## Finding the shear strain between [1-100] and [11-20] that gives Sb2Te3 (R-3m) a chosen mean nearest-neighbour distance

We want to know at which shear strain between [1-100] and [11-20] the mean nearest-neighbour distance of Sb2Te3 (R-3m) reaches 3.007 Å, within 0.001 Å. We answer this with LDA calculations in CP2K. Runs are available at 0, +1.2, +2.4 and +3.6 % and at no other settings.

A first calculation at 0 % returns 3.027 Å. With the first run at a limit of the range and its value too high, the remaining choices all lie on one side. The run at +2.4 % yields 3.014 Å.

The linear estimate from the last two runs is about +3.7 %. The nearest setting we can use is +3.6 %, and it gives 3.007 Å. This is within the tolerance, so the search is complete.